# Locating a crystal with a given surface energy among films that contain indium

Which of 13 films that contain indium has a surface energy of 0.39 J/m², to within 0.07 J/m²? The surface energy is calculated for one candidate at a time, with PBE in Quantum ESPRESSO.

The following table gives the mean nearest-neighbour distance for each candidate, as found in earlier calculations.

```
candidate,crystal structure,film,mean nearest-neighbour distance (Å)
YSc2InN4(100),I-4m2,7.0 Å,2.236
ScAlInN3(11-20),P3m1,9.4 Å,2.020
KIn2AgSe2(11-20),P-3m1,4.1 Å,2.759
K2InTl(110),F-43m,11.6 Å,3.215
MnInNi2(110),Heusler,6.4 Å,2.540
InAlN2(11-20),P3m1,10.0 Å,1.933
AlIn4P5(11-20),R3m,8.3 Å,2.494
InN(001),rock salt,9.4 Å,2.331
Al3GaIn2N6(10-10),P31m,4.9 Å,1.901
CsInI2(10-10),P-3m1,9.0 Å,3.422
Al2Ga2InAs5(010),Cm,6.2 Å,2.492
AlIn3P4(010),Cm,8.3 Å,2.458
ScInN2(10-10),R-3m,4.7 Å,2.087
```

Previous work on films that contain indium shows that a larger mean nearest-neighbour distance mostly comes with a lower surface energy, which gives us a sensible order in which to try the candidates. For K2InTl(110), the first candidate, the calculated surface energy is 0.16 J/m². Too low. A smaller mean nearest-neighbour distance should help, so MnInNi2(110) is next, with a mean nearest-neighbour distance of 2.540 Å. It gives 1.33 J/m². Since the value is too high, we try KIn2AgSe2(11-20), whose mean nearest-neighbour distance is larger at 2.759 Å. The result is 0.23 J/m². After three runs, the search stops without a match. Judging by the results so far and the rule that guided the search, the crystal we want should have a mean nearest-neighbour distance between 2.540 Å and 2.759 Å, but none of the untried candidates falls in that range. The closest result was that of KIn2AgSe2(11-20), at 0.23 J/m².